**Finding the right biaxial strain in the (100) plane for the in-plane stress of Si4Ge3Sn (Pm)**

At what biaxial strain in the (100) plane does the in-plane stress of Si4Ge3Sn (Pm) reach -1.466 GPa, within 0.300 GPa? Calculations with PET-MAD-S 1.6 in UPET answer the question. The calculations could be run only at -1.5, -0.75, +0.75 and +1.5 %.

At +1.5 %, the first calculation yields 2.477 GPa. So far the value is too high. Physics tells us that more stretching needs more tensile stress. That points the search toward +0.75 %. The run there gives 1.300 GPa. Drawing a straight line through the last two results points to about -1.01 %. The closest setting we can use is -0.75 %. It gives -1.281 GPa. That is within the tolerance, so the search ends here.